For Ti2AlGa (Cmmm), the strain along [010] under uniaxial stress giving a volume per atom of 15.611 Å³ within 0.006 Å³ is sought through PBEsol calculations in CP2K. Within this study, simulations are restricted to -0.75, 0, +0.75 and +1.5 %.

We start at 0 % and obtain 15.531 Å³.

At this stage the result is too low. It is known that stretching a crystal usually gives it more volume. The search therefore moves to +0.75 %, which yields 15.571 Å³.

Next comes +1.5 %, the setting closest to the linear estimate of about +1.50 %. It gives 15.611 Å³.

This value is within the tolerance, and the search stops here after three runs.

The table below collects every run reported here, ordered as carried out.

| strain (%) | volume per atom (Å³) |
|---|---|
| 0 | 15.531 |
| 0.75 | 15.571 |
| 1.5 | 15.611 |